Which of the crystals of the Cu3Au type that contain rhodium meets a set lattice parameter a

This search looked for a lattice parameter a of 3.5992 Å, within 0.0100 Å, among 9 crystals of the Cu3Au type that contain rhodium. The lattice parameter a was computed candidate by candidate with SevenNet-0 in SevenNet. The table below gives the known mean atomic mass of every candidate.

```
candidate  mean atomic mass (u)
Co3Rh                     69.93
ZrRh3                     99.99
TaRh3                    122.42
CoRh3                     91.92
NiRh3                     91.86
CrRh3                     90.18
HfRh3                    121.81
VRh3                      89.92
Ni3Rh                     69.75
```

The choice of candidates followed a trend seen in earlier results for crystals of the Cu3Au type that contain rhodium: where the mean atomic mass was higher, the lattice parameter a was mostly larger as well.

The search began with TaRh3, which gave 3.9043 Å.

Since the value exceeded the target, Co3Rh was chosen for its lower mean atomic mass of 69.93 u. Its result was 3.5933 Å.

It matched 3.5992 Å within the tolerance, which identified it as the crystal looked for. The search took two runs.